At which biaxial strain in the (001) plane does the mean nearest-neighbour distance of Sr2ZrSnO6 (P4/m) reach 2.164 Å, within 0.001 Å? To answer this, calculations with PBEsol in VASP 6.6.1 are run at several settings. A run is possible at each of -1, 0, +1 and +2 %, and these are the only settings we can use.

A first calculation at 0 % returns 2.173 Å.

The result up to this point is too high. It is known that stretching a crystal usually moves its atoms apart, so the setting has to be shifted accordingly, and with -1 % the calculation gives 2.164 Å. The result is close enough to the target value of 2.164 Å to fall within the tolerance, and the search is complete after two runs.